Which of the crystals of three elements has the effective electron mass I need

I looked for a crystal among 12 crystals of three elements with an effective electron mass of 0.48 mₑ, give or take 0.03 mₑ. Each candidate was calculated in turn with PBE in CP2K. Structure relaxation was done earlier with LDA, and I kept those structures here. The minimum direct gap of each candidate is already known from earlier calculations, and I list it in the table below.

| candidate | minimum direct gap (eV) |
|---|---|
| LiAsSe2 (Cm) | 0.50 |
| Al5GaN6 (P31m) | 3.96 |
| Sc5GaN6 (P-62m) | 0.79 |
| TaSbO5 (Pm) | 2.13 |
| LaScO3 (P3m1) | 3.89 |
| LaYO3 (P3m1) | 4.46 |
| TaNO (P2_1/c) | 2.22 |
| Ti3SnO8 (C2/m) | 1.75 |
| SnSiO4 (I4_1md) | 2.51 |
| GeSn2N4 (P2_1/m) | 0.89 |
| LaPO4 (Cmcm) | 4.86 |
| GaInS3 (Cm) | 1.32 |

Among crystals of three elements, a larger minimum direct gap has mostly gone with a larger effective electron mass in earlier results, so I let that guide which candidate to try. I started with TaNO, which gives 0.81 mₑ. That is too high, so next is a crystal with a smaller minimum direct gap: LiAsSe2, with 0.50 eV. It gives 0.07 mₑ. Drawing a straight line through the last two results points to a minimum direct gap near 1.45 eV. I ran GaInS3, with 1.32 eV, and got 0.17 mₑ. To bring the value up I chose TaSbO5, with a larger minimum direct gap (2.13 eV). It gives 0.49 mₑ. With 0.49 mₑ, TaSbO5 reaches the target of 0.48 mₑ. I needed four runs.